For Ta2O5 (Pmmn), the strain along [001] under uniaxial stress is varied until the transverse strain lies within 0.04 % of 0.09 %. The transverse strain at each setting is calculated with PBEsol in VASP. Runs are available only at -3, -1.5, +1.5 and +3 %.

The first run, at +1.5 %, gives -0.28 %. The current value is too low, and a crystal that is stretched in one direction usually shrinks across it. This points to -3 % as the next setting. It gives 0.26 %. A straight line through the last two runs reaches the target at about -1.6 %. The nearest available setting, -1.5 %, gives 0.12 %. The value falls inside the tolerance, and the search ends here.